Find the strain along [001] under uniaxial stress at which HfO2 (Pca2_1) has a volume per atom of 10.703 Å³, within 0.010 Å³. The runs use PBEsol in VASP. We may compute the crystal at -4.5, -3, -1.5 and 0 % and at no other setting.

We begin at −1.5 % and obtain 10.796 Å³. So far the result is too high, and stretching a crystal usually gives it more volume. This points to −3 %, which gives 10.702 Å³. This lies within the tolerance, so the search ends after two runs.